Among 12 films with (100) faces, I looked for one with an ionisation energy of 4.667 eV, give or take 0.100 eV. Each candidate was calculated separately with PBEsol in VASP. From earlier calculations we already know the mean nearest-neighbour distance of every candidate:

```
candidate        crystal structure    film  mean nearest-neighbour distance (Å)
SnPbOF2(100)                  Pmmn   8.0 Å                                 2.23
AlGa4N5(100)                   I-4  10.6 Å                                 1.88
Pb5Se3S2(100)               I4/mmm   8.5 Å                                 2.80
MgGeN2(100)                 Pna2_1   5.5 Å                                 1.83
Tl2FeGeTe4(100)              I-42m   8.2 Å                                 2.78
LiLaSb2(100)                P4/nmm   6.5 Å                                 2.88
KCdSb(100)                  P4/nmm  19.2 Å                                 3.09
LiBiTeSe(100)               Pmn2_1   6.7 Å                                 2.78
AlGa4AsP4(100)                Imm2   3.9 Å                                 2.30
GaIn3Te4(100)                I-42m  12.4 Å                                 2.86
Sc3AlIn2N6(100)               C2/m  14.3 Å                                 2.15
CoSbS(100)                  Pmn2_1   3.6 Å                                 2.24
```

Earlier results for films with (100) faces show that a larger mean nearest-neighbour distance mostly goes with a lower ionisation energy, so that's a useful guide for picking the next candidate.

KCdSb(100) comes first, at 3.258 eV. That's too low, so next is a crystal with a smaller mean nearest-neighbour distance: AlGa4AsP4(100), at 2.30 Å. It gives 5.511 eV. That's above the target. Next is Tl2FeGeTe4(100), whose mean nearest-neighbour distance is larger at 2.78 Å, and it gives 4.838 eV. Drawing a straight line through the previous two points, the target should be near a mean nearest-neighbour distance of 2.90 Å. The nearest remaining candidate is LiLaSb2(100), at 2.88 Å, which gives 3.315 eV. The linear estimate from the last two results is a mean nearest-neighbour distance of about 2.79 Å. Pb5Se3S2(100) comes closest among those left, with 2.80 Å, and gives 4.620 eV. It's within the tolerance, so this is the one. Total: five runs.